At which pressure does the mean nearest-neighbour distance of GeSn2Pb3 (P3m1) reach 2.74 Å, within 0.01 Å? I answer this question with calculations using r2SCAN in VASP 6.6.1. Calculations are available only at the following settings: 0, 2, 4 and 6 GPa.

I started the search at 0 GPa, where the value comes out as 2.81 Å.

The search has so far produced a value that is too high. As pressure usually brings the atoms closer together, the setting to try next is 4 GPa. Its result is 2.74 Å. The result falls within the tolerance, and two runs were enough to reach it.